The aim is to find the biaxial strain in the (0001) plane that brings the minimum direct gap of Sc2AlGaO6 (R3) to 4.874 eV, to within 0.040 eV. Calculations use PBEsol in CP2K. The available settings are -1.2, 0, +1.2 and +2.4 %, and runs are limited to these.

The first run, at +1.2 %, gives 4.434 eV. The value is below the target. With only one point, the direction is unclear, so we try +2.4 % and get 4.152 eV. Next, a linear estimate: about -0.7 %. The nearest available setting is -1.2 %, and it gives 4.887 eV. This lies within the tolerance of the target, so the search ends after three runs.